Among 10 crystals that contain titanium, the search is for one with a formation energy of -3.4212 eV/atom within 0.1000 eV/atom, using LDA calculations in the unnamed plane-wave code, one candidate at a time.

The table below lists the mean atomic mass, already known, for each candidate.

| candidate | mean atomic mass (u) |
|---|---|
| LaTiAlPbO6 (F-43m) | 51.70 |
| TiInO3 (R3c) | 42.14 |
| TiSnSeO2 (Pmm2) | 55.51 |
| TiFe3Ge8 (C222) | 66.37 |
| Ti2TaCu6Pt3 (Pmm2) | 103.60 |
| ScTiO3 (R-3c) | 28.16 |
| TiTaRu2 (P2/m) | 107.74 |
| TiNb2VO8 (Cm) | 34.38 |
| SrTiSeO2 (Pmm2) | 49.29 |
| ZrTi3O8 (Cmmm) | 30.23 |

For crystals that contain titanium, earlier results point to a link: a higher mean atomic mass usually comes with a higher formation energy. The search uses this as a guide.

1. Starting with TiInO3, the calculation gives -2.4799 eV/atom.
2. Too high. Next comes ScTiO3, whose mean atomic mass is lower, at 28.16 u, and its result is -3.3936 eV/atom.

With this result, the crystal sought has been found.